### Screening crystals that contain zirconium for a target formation energy

Among 9 crystals that contain zirconium, I'm looking for one whose formation energy comes to -0.6392 eV/atom, within 0.1000 eV/atom. Method: r2SCAN in VASP 6.6.1, one candidate per run. We already have the mean nearest-neighbour distance for all candidates from earlier calculations:

```
candidate   structure  mean nearest-neighbour distance (Å)
Sr2ZrTiO6      P4/mmm                                 2.15
ZrTiMo2Si4       Pmm2                                 2.54
KSrZrNbO6       F-43m                                 2.18
ZrHfAlN3         P3m1                                 2.15
ZrWSi2Ge2          C2                                 2.57
ScZrAl           P3m1                                 2.86
LuYZrTa          Pmm2                                 3.10
ZrS2         fluorite                                 2.71
Zr2HfMoN4        Pmm2                                 2.21
```

Among crystals that contain zirconium, a larger mean nearest-neighbour distance has mostly gone with a higher formation energy in earlier results, so the search uses that as a guide. Starting with ZrHfAlN3, the calculated formation energy is -1.6977 eV/atom. Too low. Going to a larger mean nearest-neighbour distance, I picked ZrTiMo2Si4 (2.54 Å), which gives -0.3198 eV/atom. The result is above the target, so the next candidate should have a smaller mean nearest-neighbour distance. Zr2HfMoN4 has 2.21 Å and comes out at -1.5707 eV/atom. Nothing found after three runs. The goal was -0.6392 eV/atom, and the results point to a mean nearest-neighbour distance somewhere between 2.21 Å and 2.54 Å. No candidate left to try sits in that range. The nearest value came from ZrTiMo2Si4, with -0.3198 eV/atom.